Among 11 crystals of space group P222_1, which one reaches a mean nearest-neighbour distance of 2.398 Å, to within 0.010 Å? Candidates are calculated one by one with r2SCAN in VASP 6.6.1.

The candidates and their known mean atomic masses are:

| candidate | mean atomic mass (u) |
|---|---|
| CaMgPb2P4 | 75 |
| Li2ScInS4 | 38 |
| ScInAu2S4 | 85 |
| ScInAg2S4 | 63 |
| Sc2CuAgS4 | 49 |
| CdHgSeS | 106 |
| AlGaCu2Se4 | 67 |
| AlInAg2Te4 | 108 |
| ScInCu2S4 | 52 |
| GaInAsP | 73 |
| AlGaAg2S4 | 55 |

The choice is guided by earlier results for crystals of space group P222_1. In these, crystals with a higher mean atomic mass mostly also have a larger mean nearest-neighbour distance.

Starting with GaInAsP, the mean nearest-neighbour distance is 2.457 Å.

That is too high, so the next candidate should have a lower mean atomic mass: ScInAg2S4, with 63 u. It gives 2.483 Å.

Against the tendency, ScInAg2S4 moved the value away from the target. Mean atomic mass is clearly not all that counts. I continue. Since the value is too high, a lower mean atomic mass is needed. Sc2CuAgS4 has 49 u and gives 2.402 Å.

This is the crystal that was looked for, so the search ends here.